Among 11 crystals of space group Pm-3m, which reaches a transverse speed of sound of 4.1 km/s to within 0.1 km/s? Calculations with the unnamed plane-wave code at the PBEsol level, one crystal at a time, decide it.

Each candidate's mean nearest-neighbour distance, from earlier calculations:

```
candidate	mean nearest-neighbour distance (Å)
Ta3VC4	2.19
Th3ScAs4	2.93
La4Se3S	2.98
HfTi3CN3	2.16
Sc3AgN	2.37
Ca3NbO4	2.31
La3ScN	2.75
CdPb3S4	2.90
Hf3SiN4	2.24
Ni4N	1.99
Sn3PbS4	2.89
```

Following earlier results for crystals of space group Pm-3m, in which a larger mean nearest-neighbour distance mostly came with a lower transverse speed of sound, the choice is made accordingly.

The search begins with La3ScN, at 2.4 km/s. Below the target, hence HfTi3CN3 next, whose mean nearest-neighbour distance of 2.16 Å is smaller. Result: 5.1 km/s. By a straight line through the last two results, the target lies at a mean nearest-neighbour distance of about 2.38 Å. The closest remaining crystal, Sc3AgN (2.37 Å), gives 2.9 km/s. A linear estimate from the last two results points to a mean nearest-neighbour distance near 2.26 Å, so we take Hf3SiN4 (2.24 Å), the nearest remaining, and get 3.2 km/s. Since the value is too low, we pick Ta3VC4 with its smaller mean nearest-neighbour distance (2.19 Å) and obtain 4.2 km/s. That is within tolerance. This crystal is the one looked for, and the search ends.